The target is a band gap of 1.27 eV for AlGa4As5 (I-4), with a tolerance of 0.01 eV. The setting varied is the biaxial strain in the (001) plane. Each run uses r2SCAN in GPAW. The set of possible settings was limited to 0, +0.5, +1 and +1.5 %.

The starting point is +1.5 %. It gives 1.10 eV. Since the first setting lies at one end of the range, a result that is too low leaves only one side open. The search moves to +1 %. This run gives 1.18 eV. By a linear estimate, the target lies at roughly +0.44 %. The run is made at +0.5 %, the nearest available setting. It returns 1.26 eV. The tolerance is met, and the search stops after three runs.